Search over biaxial strain in the (0001) plane for a target electronic permittivity of ScInN2 (R-3m)

The question was at which biaxial strain in the (0001) plane the electronic permittivity of ScInN2 (R-3m) reached 8.96, within 0.01. I answered it with calculations using PBEsol in the unnamed plane-wave code. Runs were possible at -2.4, -1.6, -0.8 and 0 % and at no other settings.

At 0 %, the first result was 9.11.

The result from the first run, made at an end setting, was too high. Because no setting existed past that end, the search could only continue in one direction, and -1.6 % gave 8.96.

That was within the tolerance of the target, so the search stopped there.